SnO2 (rutile): strain along [001] under uniaxial stress needed for a chosen band gap

For SnO2 (rutile), the strain along [001] under uniaxial stress is varied until the band gap is 0.962 eV within 0.008 eV. Each run is a PBE calculation in FLEUR. The crystal structures had been relaxed with PBEsol before these calculations. We can run at -0.8, 0, +0.8 and +1.6 %, nothing in between.

Starting at +0.8 %: 1.016 eV. The result lies above the target, so a second run at +1.6 % is needed to find the direction. It gives 0.960 eV. The search ends with this run, as the result lies within the tolerance. By interpolation between the runs, the setting for exactly 0.962 eV is about +1.571 %.